## Search among films with (110) faces that contain platinum for a given density of states near the Fermi level

One candidate at a time, PBE calculations in Quantum ESPRESSO 7.5 are used to find which of 14 films with (110) faces that contain platinum reaches a density of states near the Fermi level of 0.36 states/eV per atom, to within 0.05 states/eV per atom. Earlier calculations give the mean nearest-neighbour distance of all candidates. They are collected in the following table.

```
candidate	crystal structure	film	mean nearest-neighbour distance (Å)
Ti2ZnPt(110)	P4mm	9.1 Å	2.64
AlPt(110)	CsCl type	6.6 Å	2.62
NbAl3Pt2(110)	Pmc2_1	11.2 Å	2.54
PtRhPb4(110)	Cmme	10.1 Å	2.82
Pt3Ir(110)	P4/mmm	7.9 Å	2.70
LiSc2Pt(110)	Heusler	7.0 Å	2.79
PdPtSi(110)	half-Heusler	8.1 Å	2.44
MnFeCoPt(110)	P4mm	6.1 Å	2.49
Pt4Ru(110)	I4/mmm	5.9 Å	2.70
NiPtGe2(110)	Pmc2_1	12.4 Å	2.41
Fe2Co2NiPt(110)	P4/mmm	6.1 Å	2.43
PdPt(110)	I4_1/amd	5.6 Å	2.69
CoNiPt2(110)	Pmmm	4.4 Å	2.56
Fe2NiPt(110)	Pmmm	4.3 Å	2.46
```

For films with (110) faces that contain platinum, a larger mean nearest-neighbour distance has mostly been found together with a higher density of states near the Fermi level in earlier results. The next candidate was selected on this basis.

First run, Fe2NiPt(110): density of states near the Fermi level 1.11 states/eV per atom. Above target, hence a candidate with a smaller mean nearest-neighbour distance: NiPtGe2(110) (mean nearest-neighbour distance 2.41 Å) gives 0.33 states/eV per atom. With this result the search ends, since this crystal is the one being looked for.